The aim was to identify which of 9 crystals of space group I4mm that contain oxygen had a density of states near the Fermi level of 0.286 states/eV per atom within 0.005 states/eV per atom. Candidates were calculated one after the other with PBE in the unnamed plane-wave code. Values of the volume per atom from earlier calculations were available for all candidates and are given below.

| candidate | volume per atom (Å³) |
|---|---|
| NbWO5 | 18.6 |
| VMoO5 | 16.6 |
| SrVZnO4 | 12.6 |
| SrVCdO4 | 12.7 |
| SrCaVO4 | 12.7 |
| NbMoO5 | 18.5 |
| WMoO5 | 17.9 |
| VWO5 | 16.8 |
| SrMgVO4 | 12.2 |

Among crystals of space group I4mm that contain oxygen, a larger volume per atom had mostly gone with a lower density of states near the Fermi level in earlier results, and this was used to select the next candidate.

1. For SrVCdO4, calculated first, the density of states near the Fermi level came out as 0.345 states/eV per atom.
2. To lower the result, we selected VMoO5, whose volume per atom of 16.6 Å³ was larger, and obtained 0.302 states/eV per atom.
3. A straight line through the last two results placed the target at a volume per atom of about 18.1 Å³. Of the remaining candidates, WMoO5 came closest, with 17.9 Å³, and gave 0.408 states/eV per atom.
4. Contrary to the guiding tendency, the result for WMoO5 moved away from the target. Factors other than the volume per atom evidently played a role, and the search continued. Since the value exceeded the target, the next candidate was chosen with a larger volume per atom. The calculation for NbWO5 (18.6 Å³) yielded 0.284 states/eV per atom.

This crystal was accordingly the one sought, and no further candidates were examined after four runs.